This search finds the biaxial strain in the (001) plane that gives LaYC2I2 (Cm) a density of 5.255 g/cm³, within 0.010 g/cm³. Each run is a vdW-DF-cx calculation in SIESTA. The accessible settings are limited to 0, +1.2, +2.4 and +3.6 %.

At +1.2 %, the first run yields 5.343 g/cm³. The current value is too high, and stretching a crystal usually lowers its density. This points to +3.6 % as the next setting. It gives 5.184 g/cm³. A straight line through the two latest results meets the target near +2.5 %, so the next run uses +2.4 % and gives 5.262 g/cm³. This is within the tolerance, so the search ends.